A target ionisation energy among films with (11-20) faces that contain chlorine

Using the unnamed code and r2SCAN, the ionisation energy of 14 films with (11-20) faces that contain chlorine is calculated one candidate at a time until a value of 5.453 eV within 0.090 eV is found.

The table below lists the band gap of each candidate, taken from earlier calculations.

| candidate | crystal structure | film | band gap (eV) |
|---|---|---|---|
| Li2ClF(11-20) | P3m1 | 7.1 Å | 6.4 |
| Sr3Ca2PbCl12(11-20) | – | 8 Å, Ca at the surface | 4.5 |
| Sr3Hg2PbCl12(11-20) | – | 8 Å, Hg at the surface | 2.7 |
| LiCuBrCl(11-20) | P3m1 | 5.8 Å | 2.8 |
| Ca2BrCl3(11-20) | P-6m2 | 4.7 Å | 5.4 |
| NaLiCl2(11-20) | R-3m | 11.3 Å | 5.6 |
| Cd2PCl(11-20) | R3m | 4.3 Å | 2.3 |
| Sr3Ge2PbCl12(11-20) | – | 8 Å, Ge at the surface | 3.6 |
| Li2HCl(11-20) | R-3m | 8.3 Å | 4.2 |
| Li5NCl2(11-20) | R-3m | 5.4 Å | 2.0 |
| CaClF(11-20) | P6_3/mmc | 7.9 Å | 6.2 |
| SrPbCl4(11-20) | – | 8 Å, Pb at the surface | 4.0 |
| KClO3(11-20) | R3m | 11.4 Å | 5.8 |
| CdHClO(11-20) | P6_3mc | 5.5 Å | 3.5 |

For films with (11-20) faces that contain chlorine, earlier results indicate that the ionisation energy is mostly higher where the band gap is larger. Candidates are chosen accordingly. The search starts with CaClF(11-20), which gives 7.347 eV. A smaller band gap is sought because the last value is too high. The candidate Sr3Ge2PbCl12(11-20) (3.6 eV) is taken and gives 6.686 eV. With the result too high, Li5NCl2(11-20) is calculated next, as its band gap of 2.0 eV is smaller. The value obtained is 3.218 eV. A linear estimate from the last two results places the target at a band gap near 3.0 eV. The closest remaining candidate is LiCuBrCl(11-20), at 2.8 eV, which yields 5.441 eV. This is the crystal that was looked for. The search is concluded after four runs.